The question addressed is which of 11 crystals of three elements reaches a band gap of 2.34 eV, within 0.10 eV. The band gap is obtained candidate by candidate from PBEsol+D3 calculations in GPAW. The crystal structures used in these calculations had previously been relaxed with PBEsol. The following table gives the known mean atomic mass for every candidate.

\begin{tabular}{lrr}
\hline
candidate & structure & mean atomic mass (u) \\
\hline
Ge2SnO6 & C2 & 40.00 \\
MgGeN2 & R-3m & 31.24 \\
K4ZnP2 & R-3m & 40.53 \\
K4CdP2 & R-3m & 47.25 \\
AgAu2Sn2 & I4\_1/amd & 147.85 \\
CuAuSn2 & P-3m1 & 124.48 \\
AlB3Sb4 & P-43m & 68.31 \\
MgZn2Se3 & P3m1 & 65.33 \\
Al4As3P & Amm2 & 45.46 \\
K4HgP2 & R-3m & 59.85 \\
Al4Sb3As & Amm2 & 68.52 \\
\hline
\end{tabular}

The choice of candidates is guided by earlier results for crystals of three elements, in which a higher mean atomic mass mostly accompanies a smaller band gap.

The first candidate is CuAuSn2, with a calculated band gap of 0.00 eV.

The value is below the target. A lower mean atomic mass is therefore sought, and MgGeN2 (31.24 u) is calculated next, giving 2.38 eV.

It is thus the crystal that was sought, and the search ends here.